The task is to find the share of Ag replaced by Na at which AlAg2BS4 (I-4) has an onset of strong absorption of 3.08 eV, to within 0.02 eV. I use PBEsol in VASP 6.6.1 for the runs. In this workflow I am limited to the settings 0, 25, 50, 75 and 100 %.

The first run, at 0 %, gives 2.99 eV.

Because the first run, at the end of the range, gave a value that was too low, I could only move in one direction. I chose 25 % and obtained 3.02 eV.

Drawing a straight line through the last two points, I expect the target at about 75 %. The run at 75 %, the nearest setting, gives 3.28 eV.

The target lies between the results at 25 % and 75 %, so I run at 50 %, which lies between them. It gives 3.07 eV.

With 3.07 eV at 50 %, the target of 3.08 eV is reached within tolerance after four runs.

Exactly 3.08 eV would lie at about 51.2 %, interpolated between the runs.